## Searching crystals of space group R-3m for a chosen bulk modulus

The goal is a crystal with a bulk modulus of 99.2 GPa, within 9.0 GPa, from a pool of 11 crystals of space group R-3m. Calculations with PET-MAD-S 1.6, run in UPET, check the candidates one by one.

Each candidate's mean nearest-neighbour distance has been calculated before. The values are as follows.

```
candidate	mean nearest-neighbour distance (Å)
Y4Te2Se	3.000
Ga13C2	2.137
SrPbCl4	3.029
ScHfH4	2.034
Ta2Nb2WC5	2.217
ZrTaB2	2.350
Zn2Ag3	2.750
Zr2Mo2C3N	2.216
YHf2	3.151
Na2HCl	2.601
Cs2Cd2Br3Cl3	2.909
```

A pattern from earlier results for crystals of space group R-3m helps here: those whose mean nearest-neighbour distance is larger mostly have a bulk modulus that is lower. The first candidate is Ga13C2, with a bulk modulus of 69.8 GPa. The value falls short, which calls for a smaller mean nearest-neighbour distance. Next comes ScHfH4, with 2.034 Å, and it yields 99.9 GPa. That is close enough to the target to end the search, after two runs, with this crystal.